# Which of the crystals that contain zinc has the band gap we need

Here is how I searched 13 crystals that contain zinc for a band gap of 0.98 eV, to within 0.08 eV. Each candidate was calculated separately with PBEsol in Quantum ESPRESSO 7.5. Before these calculations I had relaxed the crystal structures with PBE. Here are the candidates with their mean atomic mass, which I had beforehand:

\begin{tabular}{lrr}
\hline
candidate & structure & mean atomic mass (u) \\
\hline
ZnGeO3 & C2/c & 37.2 \\
Zn5CuO6 & P-4m2 & 40.5 \\
Nb2ZnSe6 & P4\_2/mnm & 80.6 \\
ScZnInO4 & R3m & 41.3 \\
Zn2CoAg & P4/mmm & 74.4 \\
ZnCd3Hg2Se5S & P3m1 & 102.6 \\
Zn2P2O7 & C2/m & 27.7 \\
ZnBeO2 & P3m1 & 26.6 \\
Zn2CdSeS2 & I-4m2 & 64.4 \\
Zn4PbS5 & I-4m2 & 62.9 \\
ZnInNiSb & P3m1 & 90.2 \\
ZnO & wurtzite & 40.7 \\
Zn2CdTeS2 & Imm2 & 72.5 \\
\hline
\end{tabular}

I chose with one rule in mind: for crystals that contain zinc, earlier results show the mean atomic mass and the band gap mostly move in opposite directions, so a higher mean atomic mass points to a smaller band gap.

I started with ZnCd3Hg2Se5S, whose band gap came out at 0.00 eV. As the last result was too low, the search moved to a lower mean atomic mass and took Nb2ZnSe6 (80.6 u), giving 0.00 eV. That was too low. I tried Zn4PbS5 next, with a mean atomic mass of 62.9 u, which is lower, and found 1.22 eV. Joining the last two results with a straight line, I expected the target at a mean atomic mass of roughly 66.4 u. So I took Zn2CdSeS2 (64.4 u) and got 1.08 eV. The result exceeded the target, and a candidate with a higher mean atomic mass was chosen, Zn2CdTeS2 at 72.5 u. This gave 0.39 eV. I've now made five runs in total and found no crystal that fits. Given the rule I followed in choosing candidates, the results point to a mean atomic mass somewhere from 64.4 u to 72.5 u, yet no remaining candidate sits in that interval. Zn2CdSeS2 came nearest, with 1.08 eV.